This example asks at which pressure the lattice parameter c of ZrAl2PbO6 (P4/mmm) equals 7.428 Å, to within 0.010 Å. We answer it by calculations in VASP 6.6.1 with PBE. Calculations are available only at the following settings: 0, 4, 8, 12 and 16 GPa.

Our starting point is 12 GPa, which gives 7.379 Å.
The value so far is too low. Since pressure usually shortens the lattice parameters, the next setting should lie on the side this indicates, so we try 4 GPa. It gives 7.475 Å.
Taking the last two runs and joining them with a straight line, we expect the target at roughly 7.9 GPa. The closest available setting, 8 GPa, gives 7.425 Å.
The result lies within the tolerance, so no further runs are needed.

For reference, the runs described above are collected in the following table, in the order they were carried out.

\begin{tabular}{lr}
\hline
pressure (GPa) & c (Å) \\
\hline
12 & 7.379 \\
4 & 7.475 \\
8 & 7.425 \\
\hline
\end{tabular}